Solution: the pressure needed for a given density of TiNb4CN4 (R3m)

We look for the pressure that brings the density of TiNb4CN4 (R3m) to 7.575 g/cm³, allowing a deviation of 0.010 g/cm³. Each run uses PET-OMat-S in UPET. Only the settings 0, 2.5, 5 and 7.5 GPa are available for the runs, so the answer has to be one of these.

We start at 0 GPa. The result is 7.442 g/cm³.
The value so far is too low. Since pressure raises the density, the next setting to try is 2.5 GPa, which gives 7.510 g/cm³.
From a straight line through the two latest points, the target should be near 4.9 GPa. At 5 GPa, the nearest possible setting, we get 7.577 g/cm³.
This meets the target of 7.575 g/cm³ within the tolerance, and the search ends.

For reference, all runs from this solution are collected here in the order they were carried out.

| pressure (GPa) | density (g/cm³) |
|---|---|
| 0 | 7.442 |
| 2.5 | 7.510 |
| 5 | 7.577 |